Tuning the volume per atom of TiMoCN (Cm) by biaxial strain in the (001) plane

Target: a volume per atom of 10.11 Å³ for TiMoCN (Cm), within 0.03 Å³. Setting varied: biaxial strain in the (001) plane. Method: LDA in SIESTA. Keep in mind that the calculations are available at -3.6, -2.4, -1.2 and 0 % and at no other settings.

We start at 0 %. This gives 10.46 Å³. The current value is too high, and stretching a crystal usually gives it more volume. This points to -2.4 % as the next setting. The run gives 10.11 Å³. This is acceptably close to the target of 10.11 Å³, so the search is complete.